Screening crystals of space group P6_3mc that contain sulfur for a chosen band gap

We now ask which of 13 crystals of space group P6_3mc that contain sulfur has a band gap of 0.85 eV, within 0.04 eV, calculating the band gap for one candidate at a time with HSE06@PBE in GPAW 26.7.0. All crystal structures had first been relaxed with PBE+D3(BJ), and the calculations were then carried out on those structures. The table below lists the mean atomic mass of every candidate, which is known in advance.

\begin{tabular}{lr}
\hline
candidate & mean atomic mass (u) \\
\hline
WSeS & 98.29 \\
Ga2SeS & 62.62 \\
GaInS2 & 62.17 \\
MoTeS & 85.20 \\
HfS2 & 80.87 \\
WTeS & 114.50 \\
Al2SeS & 41.25 \\
HfSeS & 96.51 \\
GaS & 50.89 \\
PtS2 & 86.40 \\
ZrS2 & 51.78 \\
SnS2 & 60.94 \\
GaInSeS & 73.89 \\
\hline
\end{tabular}

Our choice is guided by earlier results for crystals of space group P6_3mc that contain sulfur, in which a higher mean atomic mass mostly went along with a smaller band gap.

The first candidate is WSeS, and the calculation gives a band gap of 1.23 eV.

This is too high, so a crystal with a higher mean atomic mass is chosen next: WTeS, with a mean atomic mass of 114.50 u. It gives 0.87 eV.

With this result inside the tolerance, we have found the crystal we were looking for.